Setting the mean nearest-neighbour distance of Sr2CeSnO6 (P4/mmm) by pressure

Target: a mean nearest-neighbour distance of 2.205 Å for Sr2CeSnO6 (P4/mmm), within 0.002 Å. Setting: pressure. Method: PBEsol in GPAW 26.7.0. Runs can be done only at 0, 3, 6 and 9 GPa, and at no other settings.

First up is 0 GPa, giving 2.246 Å.

So far the result is too high, and pressure usually brings the atoms closer together. That points to 6 GPa, and the run there gives 2.217 Å.

The last two runs, joined by a straight line, suggest about 8.5 GPa. At 9 GPa, the nearest setting on offer, the result is 2.204 Å.

That is within tolerance of the target, so the search stops here after three runs.